At what biaxial strain in the (001) plane does La2YAl3O9 (Cmmm) have a band gap of 3.2 eV, to within 0.1 eV? I find out with calculations in VASP, using PBE. Calculations can be done at 0, +1.2, +2.4 and +3.6 % and at no other settings.

The run at +2.4 % comes first and gives 2.8 eV. The value is below the target. A single run does not tell me the direction, so I try 0 % next and get 3.2 eV. With this value inside the tolerance, the search is complete after two runs.